**Search over pressure for a chosen volume per atom of CuAu (P4/mmm)**

Calculations with PET-MAD-S 1.6 in UPET are used to find the pressure at which CuAu (P4/mmm) has a volume per atom of 13.7 Å³, within 0.1 Å³. Only the settings 0, 5, 10 and 20 GPa are supported for runs.

The first run, at 0 GPa, gives 14.6 Å³. 5 GPa is chosen next because the value is too high and pressure lowers the volume per atom. The calculation returns 14.1 Å³. Drawing a straight line through the last two results puts the target near 9.0 GPa. The next run uses 10 GPa and gives 13.7 Å³. The result matches the target 13.7 Å³ within the tolerance, so no further runs are needed.